The question was at which biaxial strain in the (0001) plane the maximum zone-centre phonon frequency without LO shift of GeO2 (P3_121) would reach 905.3 cm⁻¹, within 0.6 cm⁻¹. Calculations with PBEsol in the unnamed code were used to answer it. Calculations could be performed at -3, -1.5, 0, +1.5 and +3 %, and at these settings alone.

The search began at -3 %, where the value came out at 896.5 cm⁻¹.

A value that was too low came from the first run, which had used the outermost setting. This left settings on a single side, and the run with -1.5 % that came next gave 899.6 cm⁻¹.

A straight line through the last two runs reached the target at about +1.3 %. The nearest available setting was +1.5 %, which gave 905.4 cm⁻¹.

This lay within the tolerance of the target, and the search ended there after three runs.

The complete record of runs, in the order in which they were made, is given in the following table.

```json
[
  {"strain (%)": -3, "max. phonon at Γ, no LO shift (cm⁻¹)": 896.5},
  {"strain (%)": -1.5, "max. phonon at Γ, no LO shift (cm⁻¹)": 899.6},
  {"strain (%)": 1.5, "max. phonon at Γ, no LO shift (cm⁻¹)": 905.4}
]
```